For PtIr5W6 (Pmm2), the pressure is sought that gives a density of 20.693 g/cm³ to within 0.030 g/cm³. Each setting is evaluated with PW91 in VASP 6.6.1. Calculations are available only at 0, 2.5, 5 and 10 GPa, so the question can be answered only for these settings.

A first calculation is made at 0 GPa and gives 20.392 g/cm³. Given that pressure raises the density, and that the present value is too low, the setting 2.5 GPa follows. Its result is 20.545 g/cm³. A straight line through the last two runs reaches the target at about 4.9 GPa. The nearest available setting is 5 GPa, which gives 20.696 g/cm³. That value is acceptable, and the search is complete.

Listed in the table that follows are all of the runs discussed above, from first to last.

```
pressure (GPa)  density (g/cm³)
0                        20.392
2.5                      20.545
5                        20.696
```